Below, the biaxial strain in the (100) plane is varied for NbAs (I4_1md) until its in-plane stress lies within 0.600 GPa of 6.164 GPa. The calculations were done in VASP with r2SCAN. Calculations are available only at the following settings: -2.4, -1.2, +1.2 and +2.4 %.

The first run, at -1.2 %, gives -3.274 GPa.

We know that more stretching needs more tensile stress. With the value too low, the next run uses +1.2 % and gives 2.929 GPa.

A straight line through the two latest points meets the target at roughly +2.5 %, so the next run is at the nearest available setting, +2.4 %. It yields 5.913 GPa.

With this result the target of 6.164 GPa is met, and the search ends.